# Dependence of the minimum direct gap of BeO (wurtzite) on the thickness of a film with (10-10) faces

To determine the thickness of a film with (10-10) faces at which BeO (wurtzite) attains a minimum direct gap of 5.892 eV, within 0.001 eV, a series of PBEsol calculations was carried out in VASP 6.6.1. Calculations are available only at 4.7, 9.3, 14 and 18.7 Å, so the search is confined to these settings.

A first run at 14 Å produces 5.890 eV. To learn how the value responds, a second run at 4.7 Å follows the first, too low, result. It gives 5.494 eV. The previous step went the wrong way, so the setting was moved in the opposite direction, to 18.7 Å, where the value is 5.892 eV. This is close enough to the target of 5.892 eV, and the search ended after three runs.

The following table gathers all of the runs described above, arranged in the order in which they were made.

```
thickness (Å)	minimum direct gap (eV)
14	5.890
4.7	5.494
18.7	5.892
```